## Which of the crystals of four elements has the wanted mean nearest-neighbour distance

Among 10 crystals of four elements, we looked for one with a mean nearest-neighbour distance of 2.4734 Å, within 0.0400 Å. The mean nearest-neighbour distance was calculated with PBE in SIESTA, candidate by candidate. We already had the mean atomic mass of all candidates. Here it is.

| candidate | structure | mean atomic mass (u) |
|---|---|---|
| La2Si3N4O3 | P-42_1m | 38.84 |
| Zn4CdSe4S | R3m | 72.19 |
| MgZn4CdO6 | P2/m | 41.19 |
| Zr2Nb2ReW | C2/m | 123.05 |
| GaInAsP | P3m1 | 72.61 |
| RbKTa2O6 | Amm2 | 58.25 |
| GaIn2BN4 | Cm | 45.78 |
| TaVAl2O8 | Cm | 34.49 |
| Ag2SnPbI6 | P4/m | 130.31 |
| NbAlCoRu | P4mm | 69.97 |

We relied on a trend seen in crystals of four elements. Where the mean atomic mass was higher, the mean nearest-neighbour distance was mostly larger too. The next candidate was picked on that basis.

1. We started with TaVAl2O8. It gave 1.8172 Å.
2. Below the target. A crystal with a higher mean atomic mass was needed. We took GaInAsP (72.61 u), which gave 2.4805 Å.

This was the crystal we were looking for. The search stopped.